## The pressure at which Al4Te2SeS (P3m1) has the wanted lattice parameter a

The question is which pressure gives Al4Te2SeS (P3m1) a lattice parameter a of 3.832 Å, to within 0.009 Å. I answered it with PBE+D3(BJ) calculations in the unnamed plane-wave code. Runs are only available at 0, 2, 4 and 8 GPa.

Starting at 8 GPa: 3.697 Å. The value is too low, and since pressure usually shortens the lattice parameters, the next run uses 4 GPa. It gives 3.770 Å. A linear estimate from the last two runs points to about 0.6 GPa, so I ran the nearest setting, 0 GPa: 3.859 Å. The last two runs, joined by a straight line, put the target near 1.2 GPa. The closest available, 2 GPa, gives 3.812 Å. Neither 0 GPa nor 2 GPa gets within the tolerance of the target, although 3.832 Å lies between their results and no setting exists between them. 2 GPa is closest with 3.812 Å, and interpolating between the two gives about 1.1 GPa.